**Picking a crystal by its mean nearest-neighbour distance among crystals that contain selenium**

Out of 10 crystals that contain selenium, we want the one with a mean nearest-neighbour distance of 2.6284 Å, give or take 0.0100 Å. Each candidate gets its own r2SCAN+D3(BJ) run in VASP 6.6.1. The table lists the mean atomic mass for each candidate. We have those numbers already.

| candidate | mean atomic mass (u) |
|---|---|
| TaNbSeS3 (P3m1) | 74.8 |
| BiSbTe2Se (C2) | 133.0 |
| Zn3SiSe (P3m1) | 60.6 |
| H4SeCN2 (P2_12_12) | 15.4 |
| Zr2Se3S (Cm) | 75.2 |
| ZrSeS (C2/m) | 67.4 |
| CdSe (zinc blende) | 95.7 |
| Hf2TiSe6 (P-3m1) | 97.6 |
| Ti5TeSe8S (P3m1) | 68.7 |
| In5SbTe7Se2 (P3m1) | 116.5 |

Here is a useful trend. Among crystals that contain selenium, when the mean atomic mass is higher, the mean nearest-neighbour distance is mostly larger too. Earlier results show this. We follow it.

We start with CdSe. Its mean nearest-neighbour distance comes out at 2.6438 Å.

That's above the target. We go for a lower mean atomic mass: TaNbSeS3, with 74.8 u. Result: 2.4883 Å.

That's below the target. We go for a higher mean atomic mass: Zr2Se3S, with 75.2 u. Result: 2.6238 Å.

That matches 2.6284 Å. This is the one. It took three runs.